# Biaxial strain in the (0001) plane as a control on the volume per atom of Ga4SbAs2P (R3m)

Which biaxial strain in the (0001) plane gives Ga4SbAs2P (R3m) a volume per atom of 24.80 Å³, within 0.05 Å³, is the question here, and calculations with GFN1-xTB in tblite settle it. Only the settings 0, +1, +2 and +3 % enter the calculations, so the answer must come from among them.

At +2 %, the first calculation yields 25.53 Å³. The value so far is too high. Since stretching a crystal usually gives it more volume, the search moves to 0 %, which gives 24.83 Å³. This is within the tolerance of the target value, so the search ends.